At which biaxial strain in the (001) plane does the minimum direct gap of BeGa2O4 (P2_1/m) come to 2.55 eV, within 0.02 eV? We answer this with WC calculations in SIESTA 5.4.2. We can only run the calculation at 0, +1.2, +2.4 and +3.6 %.

We start at 0 %, which gives 2.74 eV. A first run at the outermost setting gave a value that was too high. The only way to go from there is toward the other end, so we tried +2.4 % next and got 2.55 eV. With that, the result is within the tolerance and the search is done.